## Finding the biaxial strain in the (0001) plane that sets the mean nearest-neighbour distance of TiSi2C3 (P3m1)

Here the biaxial strain in the (0001) plane is varied until the mean nearest-neighbour distance of TiSi2C3 (P3m1) lies within 0.0010 Å of 1.9305 Å. Every run uses PET-OMat-S and the program UPET. The calculations can be carried out only at the following settings: -1.5, -0.75, 0, +0.75 and +1.5 %.

Starting at +0.75 %, the result is 1.9276 Å. As the current value is too low and stretching a crystal usually moves its atoms apart, the search moves to +1.5 %. This gives 1.9306 Å. This is within the tolerance, so the search stops here.